The search covers 12 crystals of three elements, and ends when a candidate with a density of 3.570 g/cm³, within 0.100 g/cm³, is found. Each r2SCAN calculation is done in VASP.

Known values of mean atomic mass for the candidates are as follows.

\begin{tabular}{lr}
\hline
candidate & mean atomic mass (u) \\
\hline
Al2InN3 (P3m1) & 35 \\
GaBAs2 (I-42d) & 58 \\
ScAl3N4 (Imm2) & 23 \\
ScPt3Sb (Pm-3m) & 150 \\
In4SbAs3 (P-4m2) & 101 \\
NiAuB3 (cubic perovskite) & 58 \\
LaRuSi3 (I4mm) & 65 \\
Sc3ReBi (Pm-3m) & 106 \\
Na3SF (Pm-3m) & 24 \\
In4Bi3Sb (P-4m2) & 151 \\
GaBSb2 (P-4m2) & 81 \\
GeSb2Te4 (I-4m2) & 118 \\
\hline
\end{tabular}

Candidates are picked using a trend seen in earlier results for crystals of three elements, where a higher mean atomic mass mostly goes with a higher density.

The search starts with Sc3ReBi, which gives 6.157 g/cm³. This is too high, so a crystal with a lower mean atomic mass is tried next: GaBAs2, whose mean atomic mass is 58 u. It gives 5.388 g/cm³. As the result is too high, the search moves to a lower mean atomic mass, choosing ScAl3N4 (23 u). This gives 3.542 g/cm³. This is the crystal that matches 3.570 g/cm³, so the search finishes here.